Identifying a crystal with a given mean nearest-neighbour distance among crystals that contain barium

For 12 crystals that contain barium, the mean nearest-neighbour distance is computed candidate by candidate with WC in GPAW 26.7.0 until one reaches 1.926 Å within 0.030 Å.

Known values of mean atomic mass for all candidates are as follows.

| candidate | structure | mean atomic mass (u) |
|---|---|---|
| BaSrTi2O6 | Fm-3m | 41.67 |
| BaGe2PbO6 | Fm-3m | 58.58 |
| Ba2ZrSnO6 | Fm-3m | 58.06 |
| BaTiSe3 | Amm2 | 84.42 |
| BaSiF6 | R-3m | 34.93 |
| BaSe | CsCl type | 108.15 |
| BaGaGeH | P3m1 | 70.17 |
| BaGeF6 | R-3m | 40.49 |
| BaSrHfTiO6 | F-43m | 54.73 |
| BaTiF6 | R-3m | 37.40 |
| BaRh2As2 | I4/mmm | 98.60 |
| Ba2ZrPbO6 | Fm-3m | 66.91 |

Candidates are ordered using a trend found earlier for crystals that contain barium, in which a higher mean atomic mass mostly goes with a larger mean nearest-neighbour distance. The first candidate, BaSiF6, gives a mean nearest-neighbour distance of 1.845 Å. The result is too low. Next is a crystal with a higher mean atomic mass: BaGeF6, with 40.49 u. It gives 1.939 Å. The target of 1.926 Å is met by BaGeF6, with 1.939 Å, after two runs in total.